Which share of Pd replaced by Pt brings the lattice parameter a of Pd (fcc) to 3.923 Å, within 0.002 Å? Calculations with r2SCAN in VASP can answer this. The available settings are limited to 0, 25, 50, 75 and 100 %, so the answer has to be taken from among these.

At 100 %, the calculation gives 3.943 Å.

Since the starting point was an extreme setting and the result was too high, the search can only move in one direction. The next candidate is 75 %, and it yields 3.933 Å.

Drawing a straight line through the two most recent points puts the target near 50 %, so the next run is at 50 %, the closest setting available, and it yields 3.923 Å.

With the result inside the tolerance, the search stops at this point.